**AlGa5N6 (Cm): setting the band gap by biaxial strain in the (010) plane**

For AlGa5N6 (Cm), runs with HSE06@PBE in GPAW search for the biaxial strain in the (010) plane that brings the band gap to 3.381 eV, within 0.020 eV. Before the calculations, each structure was relaxed with PBEsol. Sampling is restricted to 0, +0.8, +1.6 and +2.4 %, with nothing in between.

Starting at +0.8 % yields 3.229 eV.

Since the value is too low and a single run cannot tell the direction, 0 % is tried next, giving 3.375 eV.

The target of 3.381 eV is met within the tolerance, and the search is complete after two runs.